Using VASP with PBE+D3(BJ), we calculate the maximum zone-centre phonon frequency without LO shift of 11 crystals of three elements one at a time, until one reaches 458.02 cm⁻¹ within 20.00 cm⁻¹.

For each candidate, the volume per atom from earlier calculations is as follows.

```
candidate         volume per atom (Å³)
NbSbS4 (P-6m2)                    20.2
VBiC2 (P6_3mc)                    16.6
KNbCl6 (F-43m)                    29.5
LuNbSe4 (P-6m2)                   23.3
Mg2SbBr (R3m)                     31.5
AlBiO3 (P4mm)                     11.8
LuYCl6 (C2)                       29.1
GaInTe2 (P6_3mc)                  32.6
HgICl (P-4m2)                     34.0
TiMoS4 (P-6m2)                    17.7
MoSnSe4 (P-6m2)                   22.2
```

The choice is guided by earlier results for crystals of three elements: where the volume per atom is larger, the maximum zone-centre phonon frequency without LO shift is mostly lower. We start with AlBiO3, which gives 674.07 cm⁻¹. The value lies above the target. Next is NbSbS4, whose volume per atom of 20.2 Å³ is larger, and it gives 377.17 cm⁻¹. The linear estimate from the last two results is a volume per atom of about 17.9 Å³. TiMoS4, with 17.7 Å³, is nearest among those left and gives 445.70 cm⁻¹. The search is therefore over: this crystal meets 458.02 cm⁻¹.